## Films with (001) faces: selection by ionisation energy

Calculations with HISS in the unnamed code, made for one candidate at a time, are used to identify which of 10 films with (001) faces has an ionisation energy of 5.43 eV, within 0.20 eV. The geometries come from an earlier relaxation with HSE06.

Known from earlier calculations, the band gap of the candidates is as follows.

```json
[
  {"candidate": "Ca2PN3(001)", "crystal structure": "Cmce", "film": "11.2 Å", "band gap (eV)": 3.931},
  {"candidate": "Ag2SeO4(001)", "crystal structure": "Fddd", "film": "15.7 Å", "band gap (eV)": 3.398},
  {"candidate": "BaMoO4(001)", "crystal structure": "I4_1/a", "film": "9.5 Å", "band gap (eV)": 6.362},
  {"candidate": "Ba2CuP2O8(001)", "crystal structure": "C2/m", "film": "13.2 Å", "band gap (eV)": 4.722},
  {"candidate": "SrGeF6(001)", "crystal structure": "Fm-3m", "film": "12.6 Å", "band gap (eV)": 9.358},
  {"candidate": "GaBiO3(001)", "crystal structure": "Pcca", "film": "9.9 Å", "band gap (eV)": 3.405},
  {"candidate": "Bi2SO2(001)", "crystal structure": "Pnnm", "film": "9.5 Å", "band gap (eV)": 1.576},
  {"candidate": "ScVO4(001)", "crystal structure": "I4_1/a", "film": "5.3 Å", "band gap (eV)": 5.468},
  {"candidate": "BaTiS4(001)", "crystal structure": "C2/c", "film": "13.9 Å", "band gap (eV)": 2.686},
  {"candidate": "GeN2(001)", "crystal structure": "Pa-3", "film": "11.7 Å", "band gap (eV)": 2.965}
]
```

Previous results show a trend within films with (001) faces: a larger band gap mostly goes with a higher ionisation energy. The search uses this to choose.

1. Calculation begins with Ba2CuP2O8(001), which gives 7.36 eV.
2. A smaller band gap is needed after this high result, and BaTiS4(001), at 2.686 eV, is calculated next, giving 6.14 eV.
3. The value is above the target. Moving to a smaller band gap, the search turns to Bi2SO2(001) (1.576 eV), which gives 5.39 eV.

That crystal meets the target of 5.43 eV, and the search stops here.